### Setting the strain along [11-20] under uniaxial stress so that LaH2F (P6/mmm) has the required maximum zone-centre phonon frequency without LO shift

The maximum zone-centre phonon frequency without LO shift of LaH2F (P6/mmm) is to be brought to 1119.7 cm⁻¹, within 1.0 cm⁻¹, by choosing the strain along [11-20] under uniaxial stress. Each run is a PBEsol calculation in VASP. The runs are restricted to -0.8, 0, +0.8 and +1.6 %, and no other settings are available.

At 0 % the result is 1122.0 cm⁻¹. Too high, but the direction cannot be judged from one point. A second run at +1.6 % gives 1116.1 cm⁻¹. Linearly, the target would lie at about +0.62 %. The closest setting available is +0.8 %. It gives 1119.0 cm⁻¹. That lies within the tolerance, and the search is complete after three runs.

The table below lists every run described above, in the order in which it was carried out.

```
strain (%)	max. phonon at Γ, no LO shift (cm⁻¹)
0	1122.0
1.6	1116.1
0.8	1119.0
```